Finding the strain along [0001] under uniaxial stress that gives TiSiC2 (P3m1) a chosen lattice thermal conductivity at 300 K

Which strain along [0001] under uniaxial stress gives TiSiC2 (P3m1) a lattice thermal conductivity at 300 K of 86.14 W/(m K), to within 0.10 W/(m K)? PBEsol runs in VASP settle this. Runs are possible only at the following settings: -2, -1, +1 and +2 %.

The first run, at +2 %, gives 88.50 W/(m K).
With the first run at the edge of the range already too high, the remaining candidates all lie on one side. The next is +1 %, with 88.37 W/(m K).
The change was in the right direction but too small, so the next run is further on, at -1 %. It gives 87.09 W/(m K).
A linear estimate from the last two runs gives about -2.5 %. The next run uses the nearest setting, -2 %, and gives 86.08 W/(m K).
This matches the target of 86.14 W/(m K) within the tolerance, so the search ends after four runs.